This search targets a mean nearest-neighbour distance of 2.1327 Å, within 0.0009 Å, for GaInAsN (R3m). The variable is the biaxial strain in the (0001) plane, and MACE-MPA-0 calculations in MACE 0.3.16 supply each value. Only the settings -3, -2, -1 and 0 % enter the calculations, so the answer must come from among them.

The first run, at 0 %, gives 2.1517 Å. The value so far is too high. Since stretching a crystal usually moves its atoms apart, the search moves to -2 %, which gives 2.1394 Å.

A straight line through the last two runs reaches the target at about -3.1 %. The nearest available setting is -3 %, and it gives 2.1332 Å. This meets the target of 2.1327 Å within the tolerance, so no further runs are needed.